Strain along [010] under uniaxial stress required for a given transverse strain of Al2AsP (Pmn2_1)

The question is which strain along [010] under uniaxial stress gives Al2AsP (Pmn2_1) a transverse strain of -0.3 %, allowing 0.1 %. It is settled by GFN1-xTB calculations in tblite. Of all possible settings, only -2.4, -1.2, +1.2 and +2.4 % are covered by calculations.

The first run, at -2.4 %, gives 0.7 %. It is known that a crystal that is stretched in one direction usually shrinks across it. With the current value too high, the next run uses -1.2 % and yields 0.3 %. A straight line through the last two runs reaches the target at about +0.6 %. The nearest available setting is +1.2 %, which gives -0.3 %. With that, the result lies within the tolerance, and the search stops after three runs.